# A wanted effective electron mass among crystals of space group P-43m that contain oxygen

Which of 8 crystals of space group P-43m that contain oxygen has an effective electron mass of 1.0 mₑ, within 0.1 mₑ? We calculate the effective electron mass with PBEsol in the unnamed plane-wave code, one candidate at a time.

Earlier calculations supply the band gaps listed here for all candidates.

| candidate | band gap (eV) |
|---|---|
| K7LiO4 | 1.867 |
| Be4Se3O | 1.448 |
| Au4SO | 1.088 |
| KLi7O4 | 3.960 |
| Cu4SeO | 1.114 |
| ZrHf3O8 | 4.259 |
| Cu4SO | 1.098 |
| Ag4SO | 0.795 |

The choice follows a trend seen in earlier results for crystals of space group P-43m that contain oxygen. Those with a larger band gap mostly have a larger effective electron mass.

The first calculation treats Be4Se3O and yields 0.4 mₑ. The value is too low. Next comes ZrHf3O8, with a larger band gap of 4.259 eV, and it gives 1.0 mₑ. The value falls within the tolerance, which makes this the crystal the search looks for.